The question is at which pressure the density of Al4CuPt (P4/mmm) reaches 5.83 g/cm³, within 0.02 g/cm³. Calculations with EAM in LAMMPS provide the answer. Only the settings 0, 2, 4 and 6 GPa can be examined, as the runs are restricted to these values.

Starting at 4 GPa, the calculation gives 6.14 g/cm³. It is known that pressure raises the density. As the result so far was too high, the search continued with 2 GPa, yielding 5.99 g/cm³. From the last two runs, a linear estimate puts the target at roughly -0.1 GPa. The closest setting that can be used is 0 GPa, where the value is 5.83 g/cm³. This lies within the tolerance, and the search ended there.